# Finding the strain along [010] under uniaxial stress that gives Nb2WMo2 (C2/m) a chosen density

For Nb2WMo2 (C2/m), we look for the strain along [010] under uniaxial stress that gives a density of 11.58 g/cm³ (within 0.01 g/cm³). Calculations with PBEsol in VASP 6.6.1 will tell us. Our choice is limited to -1.2, 0, +1.2 and +2.4 %. Any other setting is outside what we can compute.

Our starting point is 0 %. There the value is 11.54 g/cm³.

So far the value is too low. Since stretching a crystal usually lowers its density, the search moves to -1.2 %. That run gives 11.58 g/cm³. That meets the tolerance. No further runs are needed.